The aim is to find, among 11 crystals that contain phosphorus, one with a formation energy of -0.2343 eV/atom, give or take 0.0200 eV/atom. Candidates are calculated one by one with PBEsol in Quantum ESPRESSO 7.5. For every candidate, the mean atomic mass is known in advance, as the table shows.

| candidate | structure | mean atomic mass (u) |
|---|---|---|
| Al4Ga4PN7 | Cm | 32.24 |
| AlGa2AsP2 | Imm2 | 50.55 |
| Ga2In4As5P | C2 | 83.69 |
| GaInAsP | Pmc2_1 | 72.61 |
| Al4GaIn5As6P4 | Pm | 66.26 |
| Al6SbAsP4 | Cm | 40.21 |
| WP2 | Cmc2_1 | 81.93 |
| NiAgPBr | R3m | 69.36 |
| Al6SbAs3P2 | Cm | 47.53 |
| LiBeP | P4/nmm | 15.64 |
| Ga6In6Sb2AsP9 | Pm | 71.02 |

In earlier results for crystals that contain phosphorus, a higher formation energy mostly came with a higher mean atomic mass, so the mean atomic mass serves as a guide.

First up is GaInAsP, which gives -0.2640 eV/atom.

That is too low, so a crystal with a higher mean atomic mass is next: WP2, whose mean atomic mass is 81.93 u. It gives -0.4854 eV/atom.

Contrary to the rule of thumb, WP2 moved the result away from the target. Other factors besides mean atomic mass are at work, so the search continues. Since the value falls short, we turn to Ga2In4As5P, with a higher mean atomic mass of 83.69 u. The result is -0.2222 eV/atom.

That matches -0.2343 eV/atom closely enough, so this crystal is the one.